There are 15 crystals that contain lithium to choose from, and the one wanted has an elastic constant C11 of 223.1 GPa, to within 8.0 GPa. Its elastic constant C11 is found by calculations with SevenNet-l3i5 in SevenNet 0.13.0, done for one candidate after another. Earlier calculations give the formation energy for every candidate, as shown in the following table.

| candidate | structure | formation energy (eV/atom) |
|---|---|---|
| Li2NbBiS6 | R-3 | −0.58 |
| Li2TaNbO6 | P4/m | −2.50 |
| LiDy4Cd2Re | R-3m | −0.08 |
| LiTaO3 | R-3c | −2.70 |
| Li6SeC | R-3m | −0.27 |
| LiMn4CuS8 | F-43m | −0.65 |
| LiCuBr2 | P4/mmm | −0.87 |
| LiAlSi | P4/nmm | −0.16 |
| Li6AsPO8 | P23 | −2.05 |
| LiNbS3 | R-3 | −0.98 |
| Li3VTe3S | R3m | −0.76 |
| NaLiTi4O6 | P-3m1 | −2.50 |
| LiScF4 | R-3m | −3.55 |
| LiIn3P2Te2 | P-4m2 | −0.44 |
| LiZn2Tl | I4/mmm | −0.03 |

For crystals that contain lithium, previous calculations suggest that a higher formation energy usually goes together with a smaller value of the elastic constant C11. The search made use of this trend.

The first candidate is LiDy4Cd2Re, and its elastic constant C11 comes out as 71.2 GPa.

Since the result is below the target, a crystal with a lower formation energy is chosen next. This is Li2TaNbO6, whose formation energy is −2.50 eV/atom, and it gives 223.3 GPa.

The result is within the tolerance, which means this crystal is the answer, found after two runs.